### Finding the pressure that gives CaRuPbBiO6 (F-43m) a chosen volume per atom

Here the task is to find the pressure that brings the volume per atom of CaRuPbBiO6 (F-43m) to 14.796 Å³, with a tolerance of 0.060 Å³. The runs are done with PET-OMat-S in UPET. The runs I have available cover 0, 5, 10 and 15 GPa and nothing in between.

I begin at 5 GPa, which gives 14.332 Å³. Since the value is too low and pressure lowers the volume per atom, I shift to 0 GPa. The result there is 14.826 Å³. This is close enough to the target of 14.796 Å³, and the search ends after two runs.